# Finding the biaxial strain in the (110) plane that gives Ba2ZrSnO6 (P4/mmm) a chosen in-plane stress

The aim is to find the biaxial strain in the (110) plane that gives Ba2ZrSnO6 (P4/mmm) an in-plane stress of −9.090 GPa, to within 0.800 GPa. Runs with PBEsol in VASP settle the question. Runs are available only at the following settings: -2.4, -1.2, +1.2 and +2.4 %.

The first run, at +1.2 %, gives 3.776 GPa. Going to −2.4 % is the natural next step, because the value is too high and more stretching needs more tensile stress. The run at −2.4 % gives −9.187 GPa. This is close enough to −9.090 GPa, so no further runs are needed.